The question is simple to state: what pressure gives CuInS2 (I-42d) a band gap of 0.504 eV, to within 0.010 eV? Calculations with r2SCAN in VASP provide the answer. For this question, I am limited to 0, 1.5, 3, 4.5 and 6 GPa.

I begin at 1.5 GPa, which gives 0.444 eV. That is too low, and a single run does not tell me which way to go, so I make a second run at 4.5 GPa. It gives 0.563 eV. If I draw a straight line through the last two results, it meets the target near 3.0 GPa. I run the closest available setting, 3 GPa, and obtain 0.507 eV. That is close enough to the target of 0.504 eV, and I stop after three runs.